What share of As replaced by P puts the formation energy of AlGa4SbAs4 (Cm) at -0.32 eV/atom? Within 0.01 eV/atom is good enough. We try settings one by one with SevenNet-l3i5 in SevenNet. Runs are possible at 0, 25, 50, 75 and 100 %. That's the full list.

Start with 25 %. It comes out at -0.34 eV/atom. We're below the target. Which way to move? One run can't say. So we try 75 %, and get -0.36 eV/atom. Oops, further off than before. We go the other way, to 0 %. It gives -0.32 eV/atom. Close enough to -0.32 eV/atom. We can stop.